TiTaO4 (Cmmm): density against strain along [010] under uniaxial stress

Problem: find the strain along [010] under uniaxial stress for which the density of TiTaO4 (Cmmm) equals 7.20 g/cm³ within a tolerance of 0.01 g/cm³. Calculations use PBE in VASP. Consider only -3, -2, -1 and 0 %, since runs at any other setting are not possible here.

A first calculation at 0 % gives 7.07 g/cm³. The value so far is too low. Since stretching a crystal usually lowers its density, the next setting is −1 %. It gives 7.12 g/cm³. From the last two runs, a linear estimate gives −2.6 %. The run at the nearest setting, −3 %, yields 7.20 g/cm³. This meets the target of 7.20 g/cm³ within the tolerance. The search ends after three runs.

The runs described above are listed below in the order in which they were made.

| strain (%) | density (g/cm³) |
|---|---|
| 0 | 7.07 |
| −1 | 7.12 |
| −3 | 7.20 |